## Screening crystals of four elements by density

We want a crystal with a density of 1.5 g/cm³, to within 0.3 g/cm³, from a list of 11 crystals of four elements. The calculations, with r2SCAN in GPAW 26.7.0, go one candidate at a time. The following table shows the mean atomic mass of each candidate, a property available before the search begins.

| candidate | mean atomic mass (u) |
|---|---|
| HfTiWC (P-6m2) | 105.6 |
| TiTaSi2Ge2 (F222) | 71.7 |
| La2TiCoO6 (Fm-3m) | 48.1 |
| Ta3Nb2WC6 (P-62m) | 82.0 |
| GaIn3Te2S2 (F222) | 91.7 |
| YNbSi2O8 (I-4m2) | 30.5 |
| CaZn6CdS8 (P-42m) | 50.1 |
| Cd3Ge3B2C2 (P-6m2) | 60.1 |
| HfNbCN (P4/mmm) | 74.4 |
| Na3ScCl4F2 (I4/mmm) | 29.4 |
| Mn2Cd2Te3Se (P3m1) | 99.6 |

Among crystals of four elements, a higher mean atomic mass has mostly gone together with a higher density in earlier results, and the search makes use of this.

For Cd3Ge3B2C2, tried first, the density is 6.4 g/cm³.

To bring the value down toward the target, we take Na3ScCl4F2, with a lower mean atomic mass of 29.4 u. Its result is 1.6 g/cm³.

That result lies within the tolerance, which makes this crystal the one being sought. The search ends after two runs.